Calculations with SevenNet-0 in SevenNet 0.13.0 are made, candidate by candidate, to find which of 8 crystals that contain zinc reaches an elastic constant C11 of 70.6 GPa within 5.0 GPa. Listed below is the formation energy of every candidate, as known from earlier calculations.

| candidate | structure | formation energy (eV/atom) |
|---|---|---|
| Zr6ZnPd | Pm-3 | -0.19 |
| Zn2PdPt | P4/mmm | -0.56 |
| Zn3Al | P6_3/mmc | 0.02 |
| ZnCuSn2O6 | R3 | -1.32 |
| ZnO | wurtzite | -1.47 |
| ZnAlPb | P4mm | 0.15 |
| ZnPbSe2 | R-3m | -0.46 |
| Zn2SnF6 | P-62m | -2.18 |

A trend is known from earlier results for crystals that contain zinc: a higher formation energy mostly goes with a lower elastic constant C11. It is applied here to guide the choice. Calculation of the first candidate, Zr6ZnPd, yields 124.7 GPa. With the result too high, ZnAlPb is calculated next, as its formation energy of 0.15 eV/atom is higher. The value obtained is 46.5 GPa. The last two results, joined by a straight line, point to a formation energy of about 0.05 eV/atom. The candidate Zn3Al, with 0.02 eV/atom, lies closest and gives 113.0 GPa. In total, three runs were made. According to the results and the rule of the search, the formation energy of the wanted crystal should lie between 0.02 eV/atom and 0.15 eV/atom. Since no untried candidate has a value in that range, the search is stopped. The nearest result was that of ZnAlPb, 46.5 GPa.